The biaxial strain in the (001) plane is varied until the volume per atom of GaP (zinc blende) lies within 0.03 Å³ of 20.24 Å³. The volume per atom is obtained with PBEsol in VASP. Only the settings -0.75, 0, +0.75 and +1.5 % are available for calculation.

Run 1 is at 0 % and gives 20.07 Å³. The search has so far given a value that is too low. We used the fact that stretching a crystal usually gives it more volume to choose the next setting. That setting is +1.5 %. The result is 20.40 Å³. A linear estimate gives about +0.77 %. The nearest setting that can be used is +0.75 %. It gives 20.24 Å³. This result matches the target of 20.24 Å³ within the tolerance. The search ends here, after three runs.